Search for the pressure that gives SnGeSiC (Pmm2) the wanted change in volume per atom

For SnGeSiC (Pmm2), the pressure was sought at which the calculated change in volume per atom equals -6.8 % within 0.4 %. All runs used PBEsol in VASP 6.6.1. Only the settings 4, 8, 12 and 16 GPa were accessible in the calculations.

The search begins at 12 GPa, where the result is -9.5 %. This is below the target, and since a single run does not show which direction to take, a second run follows at 4 GPa, giving -3.8 %.

From a straight line through the two most recent results, the target should be met at roughly 8.2 GPa. At 8 GPa, the nearest available setting, the result is -6.9 %. That is close enough to -6.8 %, and the search concludes after three runs.